This memo describes a search among 8 crystals of space group Cmm2 for a crystal whose minimum direct gap is 4.13 eV, within 0.04 eV. Each candidate is calculated in turn with HSE06 in VASP. The calculations were performed on crystal structures previously relaxed with PBEsol.

Below is a table of the candidates and their known mean atomic mass.

| candidate | mean atomic mass (u) |
|---|---|
| Zn3CdSe2S2 | 66 |
| Zr2GeSnO8 | 42 |
| Ti2SnPb3O9 | 65 |
| ZrTi2Pb3O9 | 64 |
| HfTi2Pb3O9 | 69 |
| Hf2GeSnO8 | 56 |
| Si2GeSnO8 | 31 |
| Ti2GeSnO8 | 35 |

For crystals of space group Cmm2, earlier results indicate that the minimum direct gap is mostly smaller where the mean atomic mass is higher. The choice of candidates follows this trend.

First, Zr2GeSnO8 is calculated, giving 4.28 eV. Since the value is too high, the next choice is Hf2GeSnO8, with a higher mean atomic mass of 56 u. The result is 4.29 eV. With Hf2GeSnO8, the value moved away from the target despite the rule of thumb, so the mean atomic mass is not the whole story. The search carries on from here. Since the value is too high, the next choice is ZrTi2Pb3O9, with a higher mean atomic mass of 64 u. The result is 4.19 eV. From the last two results, a straight line reaches the target at a mean atomic mass of roughly 69 u. The remaining candidate closest to this is HfTi2Pb3O9, at 69 u, and it gives 4.11 eV. With this result, the search for a crystal near 4.13 eV is complete.